A search over biaxial strain in the (0001) plane for a target density in Mo2TeS3 (P3m1)

This protocol describes a search for the biaxial strain in the (0001) plane at which the density of Mo2TeS3 (P3m1) equals 6.199 g/cm³ within 0.020 g/cm³. All runs use r2SCAN+D3(BJ) in VASP 6.6.1. Keep in mind that calculations are possible at -4.5, -3, -1.5 and 0 % and at no other settings.

The starting point is -4.5 %, with a result of 6.349 g/cm³. Known from physics: stretching a crystal usually lowers its density. With the current value too high, the search moves to -1.5 % and obtains 6.044 g/cm³.

A straight line through the last two runs reaches the target at about -3.0 %. The nearest available setting is -3 %, which gives 6.194 g/cm³. This lies within the tolerance around the target of 6.199 g/cm³, so the search ends after three runs.